Selection of crystals that contain indium by volume per atom

Among 11 crystals that contain indium, a crystal with a volume per atom of 28.5 Å³ within 0.7 Å³ is sought. The volume per atom is obtained for one candidate after another from MACE-MPA-0 calculations in MACE. For all candidates, the mean atomic mass is available in advance, as given in the following table.

\begin{tabular}{lrr}
\hline
candidate & structure & mean atomic mass (u) \\
\hline
Al5Ga2InSb2As6 & Pm & 68 \\
Zn2AlInO5 & P6\_3/mmc & 39 \\
InB5As6 & Cm & 52 \\
InNO4 & P3\_121 & 32 \\
In4SbAs3 & Cm & 101 \\
InCd2AgSe4 & Cm & 95 \\
Sc2GaInN4 & P4/mmm & 41 \\
Al3InSe4 & Pm-3m & 64 \\
AlGa2In9As12 & Cm & 87 \\
Al3InAs3N & Cm & 54 \\
Al4In2Sb3As3 & Cm & 77 \\
\hline
\end{tabular}

Among crystals that contain indium, a higher mean atomic mass has in earlier results mostly gone with a larger volume per atom. The choice of candidates is guided accordingly. The search begins with Al5Ga2InSb2As6. Its volume per atom is calculated as 25.6 Å³. Since the result falls short of the target, the next candidate should have a higher mean atomic mass. This is Al4In2Sb3As3 (77 u), which gives 28.2 Å³. This is the crystal in question, and no further candidates are examined.